### Selecting from crystals of four elements by effective hole mass

Question: which of 13 crystals of four elements has an effective hole mass of 1.9 mₑ, within 0.1 mₑ? The effective hole mass is calculated for one candidate at a time with PBEsol in VASP 6.6.1.

Band gap of each candidate, from earlier calculations:

| candidate | structure | band gap (eV) |
|---|---|---|
| K2BiSbO4 | C2 | 1.62 |
| ZnGa4As4S | R3m | 0.50 |
| Zr2HfGeO8 | R-3m | 2.21 |
| Ti2TlSbO6 | Amm2 | 1.70 |
| ZrSiGe4N8 | R3m | 1.82 |
| ScGa2InSe6 | R3 | 0.53 |
| HfTiSn2O6 | Amm2 | 1.92 |
| Mg4Pb4SeS7 | Cm | 1.28 |
| Ba2MgGe2O7 | P-42_1m | 3.59 |
| YAl2GaN4 | P-42m | 1.82 |
| Mg3Zn5Se4S4 | Pm | 1.79 |
| Hf2ZnGeO6 | R3 | 2.27 |
| ZnBeSi2As4 | I-42m | 0.41 |

Earlier results for crystals of four elements show that a larger band gap mostly goes with a larger effective hole mass. This guides the choice of the next candidate.

First run on K2BiSbO4: 1.4 mₑ. Being below the target, this result points to a crystal with a larger band gap. ZrSiGe4N8, whose band gap is 1.82 eV, gives 0.8 mₑ. The value for ZrSiGe4N8 went the wrong way. The band gap is evidently not the only factor. Since the value is below the target, Hf2ZnGeO6 follows, with its larger band gap of 2.27 eV. It gives 1.9 mₑ. The target was 1.9 mₑ, and this crystal meets it. Search stopped after three runs.